We are looking for an estimated Vickers hardness of 4.60 GPa, within 0.10 GPa, among 10 crystals of three elements. The estimated Vickers hardness is calculated for one crystal at a time, with PBEsol in VASP.

Earlier calculations give the formation energy for each candidate, as listed here.

<table>
<tr><th>candidate</th><th>formation energy (eV/atom)</th></tr>
<tr><td>Ga5Sb4As (Cm)</td><td>-0.1463</td></tr>
<tr><td>Ga3In2Sb5 (I-4m2)</td><td>-0.0854</td></tr>
<tr><td>Al2SbAs (P-4m2)</td><td>-0.2379</td></tr>
<tr><td>GaB2N3 (Imm2)</td><td>-0.9231</td></tr>
<tr><td>Al6As5P (Cm)</td><td>-0.4558</td></tr>
<tr><td>Al4As3P (P3m1)</td><td>-0.4591</td></tr>
<tr><td>Ga2InAs3 (I-4m2)</td><td>-0.2549</td></tr>
<tr><td>In3AsP2 (P-4m2)</td><td>-0.1940</td></tr>
<tr><td>Ga5InAs6 (P3m1)</td><td>-0.2681</td></tr>
<tr><td>AlGa3P4 (R3m)</td><td>-0.4461</td></tr>
</table>

Among crystals of three elements, a higher formation energy has mostly gone with a lower estimated Vickers hardness in earlier results, which tells us where to look.

Starting with Ga2InAs3, we get 5.32 GPa. Since the result exceeds the target, the next candidate has a higher formation energy. This is Al2SbAs (-0.2379 eV/atom), which gives 5.02 GPa. Too high a result points to a higher formation energy, and In3AsP2, at -0.1940 eV/atom, is calculated next, yielding 4.60 GPa. So this crystal is the one we were looking for.